Among 11 crystals of space group P2_1/m, one with a formation energy of -0.722 eV/atom is sought. The tolerance is 0.100 eV/atom. Candidates are calculated one after another with r2SCAN in the unnamed code.

For each candidate, the mean nearest-neighbour distance is already known from previous calculations. The table collects these values.

| candidate | mean nearest-neighbour distance (Å) |
|---|---|
| Ti2NiCu | 2.51 |
| Ti2NiPdSi2 | 2.41 |
| SrAgBiSe3 | 2.86 |
| Lu2Si2O7 | 1.72 |
| Ni3Te2 | 2.52 |
| YAl2N3 | 2.02 |
| AlAu | 2.60 |
| Nb4CN | 2.18 |
| TaNbO5 | 1.87 |
| NaHO | 1.40 |
| SiGeSn2 | 2.51 |

Within crystals of space group P2_1/m, the formation energy is mostly higher where the mean nearest-neighbour distance is larger. This rule from earlier results directs the search. The search starts with TaNbO5. The result is -2.976 eV/atom. Too low a value calls for a larger mean nearest-neighbour distance. The next candidate is AlAu, at 2.60 Å. The result is -0.407 eV/atom. The target is lower than this. A smaller mean nearest-neighbour distance is needed. Ti2NiCu, with 2.51 Å, yields -0.230 eV/atom. For Ti2NiCu, the value went the wrong way. The mean nearest-neighbour distance alone does not decide the outcome. The search continues. Since the result is too high, the next candidate has a smaller mean nearest-neighbour distance. It is Nb4CN, whose mean nearest-neighbour distance is 2.18 Å. The calculation gives -0.782 eV/atom. The result matches the target of -0.722 eV/atom within the tolerance. The search ends with this crystal.